Screening crystals with the rock-salt structure for a target mean nearest-neighbour distance

Using PBE+SOC in SIESTA 5.4.2, we calculate the mean nearest-neighbour distance of 11 crystals with the rock-salt structure in sequence until one reaches 2.598 Å within 0.030 Å. For all candidates, the mean atomic mass is available beforehand:

| candidate | mean atomic mass (u) |
|---|---|
| ScSb | 83.36 |
| BaO | 76.66 |
| CsF | 75.95 |
| NaF | 20.99 |
| BaSe | 108.15 |
| RbF | 52.23 |
| LiCl | 21.20 |
| KF | 29.05 |
| SnTe | 123.16 |
| AgCl | 71.66 |
| SrO | 51.81 |

Among crystals with the rock-salt structure, previous calculations indicate that those with a higher mean atomic mass tend to have a larger mean nearest-neighbour distance. The search uses this trend.

For RbF, the first candidate, the mean nearest-neighbour distance comes out as 2.861 Å. Since the value lies above the target, we choose LiCl, a crystal with a lower mean atomic mass (21.20 u). It returns 2.588 Å. With the target of 2.598 Å met, this crystal is the one sought, found after two runs.